We seek the biaxial strain in the (001) plane at which Zr2TiPb3O9 (Pm) has a volume per atom of 13.75 Å³, to within 0.02 Å³. The volume per atom is calculated with PBEsol using Quantum ESPRESSO. Consider only -2, -1, 0, +1 and +2 %, since runs at any other setting are not possible here.

A first calculation at -2 % gives 13.70 Å³. The current result is too low. It is known that stretching a crystal usually gives it more volume. The search therefore moves to 0 %, which gives 13.85 Å³. A linear estimate based on the last two runs gives about -1.3 %. At -1 %, the nearest available setting, the result is 13.76 Å³. Since this agrees with the target 13.75 Å³ within the tolerance, the search stops here.

The complete sequence of runs is summarized below.

```
strain (%)  volume per atom (Å³)
-2                         13.70
0                          13.85
-1                         13.76
```